The candidates are 10 films that contain gallium. The goal is an ionisation energy of 8.47 eV, within 0.08 eV. Each candidate is calculated separately with PBEsol in Quantum ESPRESSO.

Each candidate has a band gap from earlier calculations. These values are collected in the following table.

```
candidate	crystal structure	film	band gap (eV)
GaInN2(11-20)	P3m1	8.4 Å	0.8
Ga3SbP2(11-20)	P3m1	4.0 Å	1.5
GaInBP3(11-20)	P3m1	3.7 Å	1.6
Ga4InAs2P3(11-20)	R3m	7.9 Å	1.1
GaInBAs3(11-20)	P3m1	7.8 Å	0.7
GaSiO3(10-11)	P-31m	10.1 Å	3.2
Ga2O3(10-11)	R-3c	4.1 Å	2.3
GaPO4(100)	I-4	9.9 Å	3.3
Al2GaInS6(010)	Cm	5.5 Å	1.8
Ba9Al2GaN9(0001)	–	8 Å, Al at the surface	0.6
```

Among films that contain gallium, a larger band gap mostly goes with a higher ionisation energy. The search uses this to choose the next candidate.

1. The first candidate is GaInN2(11-20). Its ionisation energy comes out as 5.44 eV.
2. The value is too low. GaSiO3(10-11) is calculated next, because its band gap of 3.2 eV is larger. The result is 6.97 eV.
3. The target is higher than this result. The next choice is GaPO4(100), whose band gap is larger, at 3.3 eV. It gives 8.51 eV.

The target of 8.47 eV is met by this crystal. The search stops after three runs.